Adjusting the strain along [100] under uniaxial stress to set the mean nearest-neighbour distance of Sr4In2PN (Amm2)

To determine at which strain along [100] under uniaxial stress the mean nearest-neighbour distance of Sr4In2PN (Amm2) comes to 2.786 Å (within 0.002 Å), we performed a series of PET-OMAD-S calculations with UPET. Runs can be carried out only at -2, -1, 0, +1 and +2 %, with no intermediate settings.

The search starts at 0 % with a result of 2.805 Å.

It is known that stretching a crystal usually moves its atoms apart. As the value reached so far is too high, the search moves to the side this points to, where −1 % gives 2.795 Å.

The linear estimate based on the last two runs is about −1.9 %, and the closest setting that can be used, −2 %, gives 2.785 Å.

This agrees with the target of 2.786 Å within the tolerance, and the search therefore ends here.